We want to find the strain along [001] under uniaxial stress at which Ti3PtSi4 (Pm) has a density of 6.230 g/cm³, give or take 0.004 g/cm³. To find it, we run PET-OMat-S in UPET 0.3.1. Runs exist for -2, -1, 0, +1 and +2 %. Those are the only settings we can pick from.

So first we try 0 %. That gives 6.251 g/cm³. The value so far is too high. We know that stretching a crystal usually lowers its density, so the next setting should lie on the side that corrects this. That points to +2 %, which gives 6.206 g/cm³. If we draw a straight line through the last two runs, it reaches the target at about +0.9 %. The nearest setting we can use is +1 %, and that gives 6.228 g/cm³. Since this is within the tolerance of the target value, there is no need for another run.